The aim was to find the biaxial strain in the (0001) plane that brings the mean nearest-neighbour distance of ZnO (wurtzite) to 1.976 Å, within a tolerance of 0.001 Å, on the basis of PBEsol calculations carried out in SIESTA. Runs can be carried out only at -1.5, -0.75, 0, +0.75 and +1.5 %, with no intermediate settings.

Starting at 0 %, we obtain 1.966 Å. It is known that stretching a crystal usually moves its atoms apart. As the value reached so far is too low, the search moves to the side this points to, where +0.75 % gives 1.971 Å. The linear estimate based on the last two runs is about +1.50 %, and the closest setting that can be used, +1.5 %, gives 1.976 Å. The value is within the tolerance, which ends the search.